The aim is to find the pressure at which the Poisson's ratio of AlP (zinc blende) reaches 0.323, within 0.002. Calculations with PBEsol in VASP are used to answer this. Calculations are available only at the settings 0, 1.5, 3 and 6 GPa.

Starting at 0 GPa, the calculation produces 0.276.

The result of the first run, made at an end of the range, is too low. Only settings on one side are left, and 3 GPa comes next, giving 0.301.

A straight line through the last two runs reaches the target at about 5.6 GPa. The nearest available setting is 6 GPa, which gives 0.322.

The result falls within the tolerance, which ends the search after three runs.